Calculations with GFN1-xTB, performed in tblite, are used to locate the biaxial strain in the (11-20) plane at which Si3Ge5Sn2 (R3m) has a volume per atom of 24.802 Å³, within 0.030 Å³. Calculations are available only at the following settings: -2.25, -1.5, -0.75 and 0 %.

Starting at -2.25 % gives a value of 24.420 Å³. It is well established that stretching a crystal usually gives it more volume. As the current result was too low, the setting -0.75 % was the sensible next choice, and it returned 24.810 Å³. That is close enough to the target of 24.802 Å³, so the search stops after two runs.